## Finding the pressure that gives ZnCdW2O8 (P2) the wanted lattice parameter c

This part concerns ZnCdW2O8 (P2). Using PBEsol calculations in VASP 6.6.1, I search for the pressure at which its lattice parameter c is 4.9894 Å, give or take 0.0070 Å. For this question I am limited to the settings 0, 5, 10 and 20 GPa, and I cannot place runs between them.

At 0 GPa I get 5.0041 Å. The value so far was too high. Since pressure usually shortens the lattice parameters, I moved to 10 GPa, on the side this points to, and obtained 4.9332 Å.

With the target bracketed by 0 GPa and 10 GPa, I chose 5 GPa between them. The result is 4.9679 Å. No setting meets the tolerance. The target of 4.9894 Å lies between the results for 0 GPa and 5 GPa, which are neighbours among the available settings, but neither result is close enough. The closer of the two is 0 GPa, at 5.0041 Å. A straight line between the two results reaches the target at about 2.0 GPa.